Aim: find which of 10 crystals of space group P2_1/c has a Grüneisen parameter of 0.5, within 0.1. The Grüneisen parameter is calculated with PET-OMAD-S in UPET, one candidate at a time. Table: Debye temperature for each candidate, from earlier calculations.

```
candidate  elastic Debye temperature (K)
HfS2                               306.5
RuAsS                              489.8
OsP4                               512.2
TiO2                               726.1
RuP4                               590.6
FeAsS                              566.3
OsAsS                              430.7
PdPtAs4                            339.8
HfSe2                              253.0
CdP4                               296.4
```

Earlier data on crystals of space group P2_1/c: Debye temperature and Grüneisen parameter mostly rise together. So a higher Debye temperature points to a larger Grüneisen parameter. This guides the selection.

Run 1 is for RuP4. It gives 1.2. Above the target. Next candidate: HfS2, with a lower Debye temperature of 306.5 K. Result: 0.6. The result is within the tolerance. This crystal is the answer. The search took two runs.